Screening of crystals that contain zinc by onset of strong absorption

The aim is to find, among 12 crystals that contain zinc, one with an onset of strong absorption of 4.83 eV within 0.10 eV. Candidates are calculated one after the other with PBEsol in VASP 6.6.1.

The table below lists the band gap of each candidate from earlier calculations.

```
candidate,band gap (eV)
Mg3ZnS4 (P-43m),2.86
InGaZnO4 (R3m),1.16
ZnGeO3 (R3c),1.66
ZnSiN2 (Pna2_1),3.40
ZnCN2 (R-3m),1.98
ZnSnP2 (I-42d),0.82
Mg4ZnHgAs4 (P3m1),0.00
ZnCuAgSiSe4 (I-4),0.27
ZnCu2GeS4 (I-42m),0.44
Zn3Be2TeS4 (R3m),1.38
ZnCu2SiSe4 (I-42m),0.38
Zr2Zn2Cu3AgSe8 (C2),0.72
```

Earlier results for crystals that contain zinc show that those with a larger band gap mostly have a higher onset of strong absorption. This trend guides the choice of candidates.

The search begins with Zr2Zn2Cu3AgSe8. Its onset of strong absorption is 1.74 eV. This is too low, so a crystal with a larger band gap is next: Mg3ZnS4, with a band gap of 2.86 eV. It gives 3.89 eV. Below the target, the search moves to a larger band gap and takes ZnSiN2 (3.40 eV). This gives 4.79 eV. This crystal meets the target of 4.83 eV within the tolerance, and the search stops.